# Selecting by density among crystals of two elements

My question here is which of 11 crystals of two elements reaches a density of 13.7 g/cm³, with a tolerance of 0.4 g/cm³. I answered it by calculating candidates one after another with MACE-MPA-0 in MACE. To guide the search, I use the mean atomic mass, which is known for all candidates and given below.

| candidate | structure | mean atomic mass (u) |
|---|---|---|
| MnSi | CsCl type | 41.51 |
| Si5Sn | P-6m2 | 43.19 |
| CO2 | P4_12_12 | 14.67 |
| Ta2Ni3 | P4/nmm | 107.60 |
| Co3Si2 | P-6m2 | 46.59 |
| Ta2V | Fmmm | 137.61 |
| AgAu5 | C2/m | 182.12 |
| Al3Cu | C2/m | 36.12 |
| Al3Cu | R-3m | 36.12 |
| InCu2 | P6/mmm | 80.64 |
| FeNi3 | P-6m2 | 57.98 |

My choice is guided by earlier results for crystals of two elements, in which those with a higher mean atomic mass mostly also show a higher density.

1. A first calculation, for Si5Sn, gives 3.1 g/cm³.
2. This is too low, so I turned to a crystal with a higher mean atomic mass: Ta2V, whose mean atomic mass is 137.61 u. It gives 13.6 g/cm³.

With this, I have found the crystal sought. The search took two runs.